This section searches 13 crystals that contain aluminium for an elastic constant C11 of 144.4 GPa, within 10.0 GPa. Calculations are done individually with SevenNet, using SevenNet-l3i5. Values of formation energy for each candidate, from earlier calculations, are listed below.

| candidate | formation energy (eV/atom) |
|---|---|
| TaAlN2 (P-3m1) | -1.01 |
| TaMnAlIr (F-43m) | -0.65 |
| AlGaSbAs (P3m1) | -0.27 |
| AlGa3Sb3P (P3m1) | -0.16 |
| TiAl2Mo3C2 (P3m1) | -0.37 |
| Mg2Sc3AlO8 (R-3m) | -3.17 |
| ZrAl2PbO6 (P-3m1) | -2.48 |
| MnAlCoNi (P4mm) | -0.35 |
| AlNi4Si (P-6m2) | -0.53 |
| Ti3AlN2 (P6_3/mmc) | -1.43 |
| V6AlIn (Pm-3) | -0.01 |
| AlB6Sb7 (R3) | 0.34 |
| Al2PbB2O7 (R32) | -2.50 |

Earlier results show that elastic constants C11 of crystals that contain aluminium mostly fall as their formation energies rise. The choice of candidates follows this.

First run: Ti3AlN2, with an elastic constant C11 of 334.5 GPa. Above target. Next is V6AlIn, with a higher formation energy (-0.01 eV/atom). Result: 160.6 GPa. From a straight line through the two most recent results, the target lies at a formation energy of about 0.12 eV/atom. The next run is therefore AlB6Sb7 (formation energy 0.34 eV/atom), giving 140.9 GPa. The crystal therefore matches the target, and no further candidates are needed.